We look for the biaxial strain in the (0001) plane that brings the band gap of HfSnSe2S2 (P3m1) to 0.74 eV, allowing a deviation of 0.01 eV. Each run uses G0W0@PBE in ABINIT. These calculations use structures that had already been relaxed with rev-vdW-DF2. Keep in mind that the crystal can be computed at -1, 0, +1 and +2 % only.

Starting at +1 %, we obtain 0.91 eV.

Too high so far. To learn which way the value moves, we make a second run at 0 %, which gives 0.84 eV.

From a straight line through the two latest points, the target should be near −1.4 %. At −1 %, the nearest possible setting, we get 0.74 eV.

That result is close enough to 0.74 eV, and the search stops after three runs.